The band gap of 10 crystals of two elements is calculated one by one with PBE in Elk until one comes within 0.1 eV of 1.2 eV. The calculations start from structures that had been relaxed beforehand with rVV10.

For every candidate, the mean atomic mass is known in advance. The values are as follows.

```
candidate,structure,mean atomic mass (u)
MoS2,P6_3/mmc,53.4
BN,P-6m2,12.4
GaN,P6_3/mmc,41.9
MoTe2,R3m,117.0
WTe2,R3m,146.3
MoSe2,P6_3/mmc,84.6
GaN,P-6m2,41.9
AlN,P-6m2,20.5
CoI2,C2/m,104.2
BN,Fmm2,12.4
```

Since earlier results for crystals of two elements show that those with a higher mean atomic mass mostly have a smaller band gap, the mean atomic mass of each candidate offered a guide to where its band gap would lie. For the first candidate, WTe2, the calculated band gap is 0.9 eV. The result is too low. Turning to a lower mean atomic mass, the next candidate is MoTe2 (117.0 u), which gives 0.8 eV. The rule of thumb does not hold for MoTe2, whose result moved away from the target. Other factors besides the mean atomic mass play a part, and the search goes on. With the value too low, a candidate with a lower mean atomic mass follows. CoI2, whose mean atomic mass is 104.2 u, gives 0.0 eV. Against the rule of thumb, CoI2 took the result further from the target. The mean atomic mass is therefore not all that matters, and the search proceeds. With the value too low, a candidate with a lower mean atomic mass follows. MoS2, whose mean atomic mass is 53.4 u, gives 0.9 eV. The result lies below the target. The next candidate therefore has a lower mean atomic mass: GaN (P6_3/mmc), at 41.9 u, which gives 1.2 eV. This matches the target of 1.2 eV, so the search stops with this crystal.